Using the share of As replaced by Sb to reach a target volume per atom for GaIn3As3P (Pmm2)

In this example, the question is at which share of As replaced by Sb the volume per atom of GaIn3As3P (Pmm2) reaches 27.57 Å³, within 0.20 Å³. To answer it, we run calculations with PET-OMAD-S in UPET. Before you choose, check which settings are available. The calculations exist only for 0, 33.3, 66.7 and 100 %.

As a first run, we take 0 %. This gives 26.09 Å³. Because we started at an extreme setting and the result was too low, there is only one direction left to go. Next comes 66.7 %, which gives 29.04 Å³.

Next, we draw a straight line through the last two points. It meets the target near 33 %, so we run at 33.3 %, the closest setting, and get 27.52 Å³. This result is close enough to the target of 27.57 Å³, and the search stops here after three runs.